**Pressure as a means of setting the band gap of FeC5O5 (C2/c)**

The aim is to find the pressure that brings the band gap of FeC5O5 (C2/c) to 6.084 eV with a tolerance of 0.040 eV. Calculations are carried out at the DD-r2SCANH level in VASP. All structures had been optimised with r2SCAN+D3(BJ) before the present calculations. Runs are available exclusively at 0, 2, 4 and 6 GPa, and no intermediate settings were examined.

The first calculation, at 2 GPa, gives 6.422 eV. The value so far is above the target. To establish the direction of change, a second run is made at 6 GPa, returning 6.082 eV. The result agrees with 6.084 eV to within the tolerance, so the search ends here, after two runs in total.